Among 16 films with (110) faces that contain palladium, the one with a net spin moment per atom of 1.344 μB is to be found, to within 0.060 μB. The candidates are calculated one at a time in GPAW with PBEsol.

Earlier calculations have provided the density of states near the Fermi level of all candidates. They are collected in the following table.

```
candidate      crystal structure                    film  DOS within 0.2 eV of the Fermi level (states/eV per atom)
MnFeNiPd(110)               P4mm                   5.7 Å                                                      0.811
Co4PdIr(110)                   –  7 Å, Ir at the surface                                                      1.281
Mn2CoPd(110)              P4/mmm                   4.1 Å                                                      1.146
MnCoNiPd(110)               Pmm2                   4.2 Å                                                      1.113
NiPd(110)                 P4/mmm                   9.4 Å                                                      1.625
Co3Pd(110)                  Pmmm                   8.3 Å                                                      0.987
Ni3Pd(110)                  Pmmm                   6.2 Å                                                      1.780
Fe3Pd(110)                 Fm-3m                   8.3 Å                                                      0.963
CoNiPd2(110)                Pmm2                   6.4 Å                                                      1.314
Mn2PdPt(110)                Pmmm                   4.4 Å                                                      0.466
Fe2PdPt(110)                Pmmm                   8.7 Å                                                      0.898
Co4AgPd(110)                   –  7 Å, Ag at the surface                                                      0.892
Co2Pd(110)                I4/mmm                   5.5 Å                                                      1.092
FePdRh2(110)                   –  8 Å, Fe at the surface                                                      1.370
Co5Pd(110)                P4/mmm                   3.6 Å                                                      1.125
FeCoPd(110)                 I4mm                   9.7 Å                                                      1.063
```

For films with (110) faces that contain palladium, the density of states near the Fermi level and the net spin moment per atom have mostly moved in opposite directions in earlier results: a higher density of states near the Fermi level went with a smaller net spin moment per atom. The next candidate is chosen on this basis.

The calculation is first made for FePdRh2(110), giving 1.094 μB. A lower density of states near the Fermi level should bring the value up, so Co4PdIr(110) is chosen, with 1.281 states/eV per atom. Its result is 1.380 μB. This crystal is therefore the one that was looked for, and the search is complete.